### A crystal with a set effective hole mass among crystals of three elements

Which of 11 crystals of three elements has an effective hole mass of 0.26 mₑ, within 0.05 mₑ? The effective hole mass is calculated for one candidate at a time, with GLLB-SC in GPAW. Relaxation of the structures preceded these runs and used PBE.

For each candidate, the minimum direct gap is already known from earlier calculations. The values are:

```
candidate	structure	minimum direct gap (eV)
Si3SnO8	Cmmm	5.65
Al7GaN8	P3m1	5.30
Ga3InN4	Cm	1.75
Cu2HgI4	I-42m	1.69
Si3GeC2	C222_1	0.88
GePbI4	C2/m	2.58
LiNbO3	R-3	6.51
AlIn2N3	I-4m2	1.20
Zr3PtS8	R-3m	1.35
BaPSe3	P2_1/c	3.72
GaAlN2	Pmn2_1	4.39
```

Guide for this search: among crystals of three elements, those with a larger minimum direct gap mostly have a larger effective hole mass. This comes from earlier results.

First: LiNbO3. Result: 2.08 mₑ.

That is too high. Next comes a crystal with a smaller minimum direct gap: AlIn2N3, at 1.20 eV. It gives 0.24 mₑ.

This is the crystal that was looked for. The search ends here.